The task was to identify which of 10 crystals of space group C2/m has a minimum direct gap of 4.27 eV within 0.10 eV. The minimum direct gap was computed successively for individual candidates with vdW-DF-C09 in SIESTA 5.4.2.

The mean nearest-neighbour distance of each candidate, known from earlier calculations, is listed in the following table.

```
candidate  mean nearest-neighbour distance (Å)
PSeS                                      2.27
Zr2Al2O7                                  1.83
Sr2ZrHfN4                                 2.34
NaN3                                      1.52
SiGePb2O8                                 1.90
ZrSi3O8                                   1.82
BiSeS                                     2.60
SbSeS                                     2.51
YNbO4                                     1.97
SiGeSn2O8                                 1.88
```

Earlier results establish a tendency within crystals of space group C2/m: those with a larger mean nearest-neighbour distance mostly have a smaller minimum direct gap. The candidates were chosen with this in mind.

For PSeS, the first candidate, the calculation yields 0.59 eV. Since the result is too low, NaN3, whose mean nearest-neighbour distance is smaller at 1.52 Å, was calculated next, giving 4.30 eV. This agrees with the target of 4.27 eV within the tolerance, so this crystal is the one sought, identified after two runs.